At which pressure does the mean nearest-neighbour distance of BaNaTiBiO6 (F-43m) reach 2.1214 Å, within 0.0020 Å? We answer this with LDA calculations in the unnamed plane-wave code. The choice of settings is limited to 0, 3, 6 and 12 GPa.

A first run at 0 GPa returns 2.1260 Å. So far the result is too high. We know that pressure usually brings the atoms closer together. This points to 3 GPa as the next setting, which gives 2.1137 Å. The target of 2.1214 Å falls between the results for 0 GPa and 3 GPa. These are neighbouring settings, and no setting between them is available. Neither result is close enough. The nearest is 0 GPa, with 2.1260 Å, and a straight line between the two results reaches the target at roughly 1.1 GPa.